For MoTe2 (P6_3/mmc), the aim is an energy above the undeformed crystal of 1.4 meV/atom within 0.4 meV/atom, reached by varying the uniaxial strain along x. The runs use PBE+D3(BJ) in the unnamed code. Calculations are available only at the settings -3, -2.4, -1.8, -1.2 and -0.6 %.

Starting at -2.4 %, the calculation returns 6.3 meV/atom. Physical reasoning fixes the next step. The present value is too high, and the energy rises as the crystal is deformed further, so the search continues with -1.2 %, giving 1.5 meV/atom. This is within the tolerance, and the search ends after two runs.